To find the biaxial strain in the (0001) plane at which the mean nearest-neighbour distance of Sn3N4 (P6_3/m) comes to 2.0622 Å (within 0.0010 Å), I ran PBEsol+D3 calculations in SIESTA. The available runs are at 0, +1, +2 and +3 %, and computing at any other setting was not possible.

At +1 %, the first calculation comes out at 2.0535 Å.

So far the result is too low, and stretching a crystal usually moves its atoms apart. That points to +2 %, and running it gave 2.0619 Å.

With that, the target is met within tolerance and no further runs are needed.